### The minimum direct gap of crystals of two elements and the search for a target value

Among 9 crystals of two elements, we looked for a minimum direct gap of 4.563 eV, within 0.200 eV. The minimum direct gap was computed with PBE in Quantum ESPRESSO for one candidate at a time. The crystal structures had been relaxed beforehand with PBE+D3(BJ). Below, the candidates are listed with their known mean atomic mass.

| candidate | structure | mean atomic mass (u) |
|---|---|---|
| SnS2 | CdI2 type | 60.94 |
| InSe | C2/m | 96.90 |
| MgCl2 | R-3m | 31.74 |
| MgBr2 | CdI2 type | 61.37 |
| GaSe | P6_3/mmc | 74.35 |
| YCl3 | C2/m | 48.81 |
| AsI3 | P-31m | 113.91 |
| InTe | P-6m2 | 121.21 |
| YI3 | P-31m | 117.40 |

We guided the choice by a trend seen in earlier results for crystals of two elements. Those with a higher mean atomic mass mostly show a smaller minimum direct gap.

We began with SnS2, which gives 1.654 eV. The value is too low. The next candidate, MgCl2, has a lower mean atomic mass of 31.74 u and gives 5.588 eV. A straight line through the last two results puts the target at a mean atomic mass of about 39.35 u. Of the remaining candidates, YCl3 comes nearest (48.81 u). It gives 4.620 eV. Its value matches 4.563 eV within the tolerance, so this crystal is the one we looked for.